The thickness of a film with (010) faces at which the band gap of Zn2CdO3 (Imm2) reaches 0.48 eV, within 0.04 eV, was determined by calculations with PBEsol in VASP. Runs can only be carried out at the following settings: 5, 10, 15 and 20 Å.

A value of 1.25 eV was obtained from the first run, at 5 Å.
Since the first run already used an extreme setting and its value came out too high, the search could only continue in one direction. The next run was made at 15 Å, which gave 0.57 eV.
The step brought the value closer, but not close enough, so 20 Å was tried next, further in the same direction. It gave 0.46 eV.
With this result the target of 0.48 eV is reached within the tolerance, and the search was ended after three runs.